### The formation energy as a selection criterion for crystals of four elements

The formation energy is to be calculated with PBE in SIESTA, one crystal at a time, until one of 13 crystals of four elements is found with a value of -2.7861 eV/atom, within 0.1000 eV/atom.

The following table lists the candidates with their mean atomic mass, which is known beforehand.

```
candidate           mean atomic mass (u)
TiTa2VO8 (P2/m)                     49.1
Y6ScInN8 (C2/m)                     50.3
Mg2Hg2Te3Se (Fmm2)                 113.9
TiW2CN2 (P-6m2)                     75.9
LuMnCoO4 (R3m)                      50.4
CoCuSiGe (Pm)                       55.8
Ba2TiRuO6 (P4/mmm)                  52.0
TiNbCN (I4_1md)                     41.7
Hf3Ti3Al2Pt (Amm2)                 103.1
Mg5Zn5AgAu (Pm)                     62.8
Y2AlFeO6 (P4/mmm)                   35.7
Ga6Sb3As2P (P31m)                   80.4
ZrHfPb2O6 (I4/m)                    78.0
```

Earlier results for crystals of four elements show that those with a higher mean atomic mass mostly have a higher formation energy. This guides the choice of the next candidate.

The first candidate is Mg2Hg2Te3Se, with a formation energy of -0.6036 eV/atom.

The value is too high, so the search turns to a lower mean atomic mass: Mg5Zn5AgAu, at 62.8 u, gives -0.0062 eV/atom.

The result for Mg5Zn5AgAu moved away from the target, against the rule of thumb, so the mean atomic mass is not all that counts. The search continues. Because the last result exceeds the target, Y2AlFeO6 is taken next for its lower mean atomic mass of 35.7 u. Its result is -2.7506 eV/atom.

This crystal is the one that was looked for, so the search ends here.